### Dependence of the mean nearest-neighbour distance of CoPtO2 (R-3m) on the biaxial strain in the (10-10) plane

At which biaxial strain in the (10-10) plane does the mean nearest-neighbour distance of CoPtO2 (R-3m) come to 1.9479 Å, within 0.0020 Å? I answered this with calculations using PET-OMat-S in UPET. Only -1.5, 0, +1.5 and +3 % can be used as settings.

The first run, at 0 %, gives 1.9379 Å. The value so far is too low. Since stretching a crystal usually moves its atoms apart, I moved to +3 %, which gave 1.9570 Å. A straight line through the last two runs reaches the target at about +1.6 %. The nearest available setting is +1.5 %, which gives 1.9474 Å. This is within the tolerance of the target, so I stopped the search here.